Finding the pressure that gives CoNi4Si10 (I4/m) the wanted volume per atom

At which pressure does the volume per atom of CoNi4Si10 (I4/m) reach 12.992 Å³, within 0.030 Å³? I ran SevenNet-l3i5 calculations in SevenNet 0.13.0 to find out. For this check, the available settings are 0, 2.5, 5 and 10 GPa, so the answer has to come from one of those.

The first calculation, at 0 GPa, gives 13.189 Å³.

The value so far is too high. Since pressure lowers the volume per atom, the next run goes to 2.5 GPa, which gives 13.001 Å³. That meets the target of 12.992 Å³ within the tolerance. The search is finished.